Biaxial strain in the (0001) plane as a means of setting the minimum direct gap of WSe2 (P6_3/mmc)

For WSe2 (P6_3/mmc), we seek the biaxial strain in the (0001) plane that yields a minimum direct gap of 1.423 eV to within 0.020 eV, by means of LDA calculations in GPAW 26.7.0. The settings considered here are limited to -1.6, -0.8, 0, +0.8 and +1.6 %.

The search begins at 0 %, where the value is 1.620 eV. This exceeds the target, and a single run does not indicate the direction of change, so a second run is performed at −0.8 %, giving 1.731 eV. From a linear estimate through the last two points, the target should lie at roughly +1.42 %. At +1.6 %, the closest available setting, we obtain 1.418 eV. The target is reproduced within the tolerance, and the search terminates at this point.

All calculations are summarised in the following table, in chronological order.

| strain (%) | minimum direct gap (eV) |
|---|---|
| 0 | 1.620 |
| −0.8 | 1.731 |
| 1.6 | 1.418 |